Films with (110) faces: selection by ionisation energy

The search covers 8 films with (110) faces, with the goal of an ionisation energy of 2.97 eV to within 0.10 eV. Candidates are calculated one by one with HSE06 as implemented in Quantum ESPRESSO. The atomic positions and cell shapes were optimized in advance with another method, r2SCAN. The following table summarizes the band gap of the candidates, as obtained in earlier calculations.

```
candidate	crystal structure	film	band gap (eV)
LaVO4(110)	I4_1/amd	5.3 Å	4.8
SrH2(110)	fluorite	8.3 Å	2.6
BP(110)	zinc blende	16.0 Å	1.2
Si(110)	Ia-3	7.0 Å, H-capped	1.8
NbN(110)	I4_1md	5.1 Å	0.6
LiCl(110)	rock salt	9.0 Å	6.1
NaHS(110)	P2_1/m	8.7 Å	4.2
Ba2S3(110)	I4_1md	4.2 Å	2.8
```

Earlier results for films with (110) faces show that those with a larger band gap mostly have a higher ionisation energy. This guides the choice of candidates. For the first candidate, SrH2(110), the calculated ionisation energy is 3.99 eV. The result lies above the target, so the search turns to BP(110), whose band gap of 1.2 eV is smaller. Its calculated value is 5.99 eV. The calculation for BP(110) does not follow the expected trend and takes the result further from the target. This indicates that more than the band gap is involved, and the search carries on. Since the result is above the target, a crystal with a smaller band gap is chosen next. This is NbN(110), whose band gap is 0.6 eV, and its result is 3.03 eV. Since this result is within the tolerance of the target value, the search among the candidates is complete.